Finding the share of Se replaced by Te that gives HfSn2Se5S (single layer) the wanted mean nearest-neighbour distance

For HfSn2Se5S (single layer), we search for the share of Se replaced by Te that gives a mean nearest-neighbour distance of 2.705 Å within 0.006 Å, calculating each setting with PBEsol in VASP. Keep in mind that calculations are available only at 0, 40, 60, 80 and 100 %, so the answer has to be one of these settings.

At 40 %, the first calculation yields 2.691 Å. The value is below the target. With only one point we cannot yet tell the direction, so we try 0 %, which gives 2.626 Å. The last step went the wrong way, so we try 80 %, on the other side. This gives 2.730 Å. Fitting a straight line to the last two results suggests 61 %. Rounding to the nearest available setting, we run 60 % and get 2.707 Å. This is within the tolerance, so the search stops here.